## Search over biaxial strain in the (0001) plane for a target minimum direct gap in Zn2AlGa3O8 (R-3m)

We asked at which biaxial strain in the (0001) plane the minimum direct gap of Zn2AlGa3O8 (R-3m) reaches 4.875 eV, to within 0.020 eV, and answered this with GLLB-SC calculations in GPAW. The geometries entering these calculations come from a prior relaxation with PBEsol. Runs could be performed only at -0.75, 0, +0.75 and +1.5 %.

We started at 0 %, which gives 5.169 eV. The value is above the target. Since one run alone cannot tell us which way to go, we tried +1.5 % next and obtained 4.872 eV. With this, the target of 4.875 eV is met within the tolerance, and the search is finished after two runs.